Searching among crystals of space group P4/mmm for a target effective electron mass

Among 10 crystals of space group P4/mmm, we search for one with an effective electron mass of 0.49 mₑ within 0.01 mₑ, calculating each candidate separately with PBEsol in SIESTA. The band gap of each candidate is known from earlier calculations and is listed in the table below.

| candidate | band gap (eV) |
|---|---|
| CaHfSO2 | 2.02 |
| La2LuAlO6 | 1.09 |
| RbKHg2F6 | 0.88 |
| Rb2CdPbCl6 | 0.95 |
| RbKMg2F6 | 7.07 |
| RbKZn2F6 | 4.10 |
| CsKF2 | 5.11 |
| Ba3ZrSn2O9 | 1.34 |
| RbKCd2F6 | 3.07 |
| CsTlSn2Cl6 | 0.55 |

Among crystals of space group P4/mmm, a larger band gap has mostly come with a larger effective electron mass in earlier results. The search used this to decide which candidate to try. Starting with RbKHg2F6, the calculated effective electron mass is 0.36 mₑ. This is too low, so a crystal with a larger band gap is next: RbKCd2F6, whose band gap is 3.07 eV. It gives 0.43 mₑ. A straight line through the last two results puts the target at a band gap of about 4.95 eV. Of the remaining candidates, CsKF2 comes nearest (5.11 eV), and it gives 0.47 mₑ. Since the value is too low, the next candidate is RbKMg2F6, with a larger band gap of 7.07 eV. Its result is 0.48 mₑ. This crystal meets the target within the tolerance, which ended the search after four runs.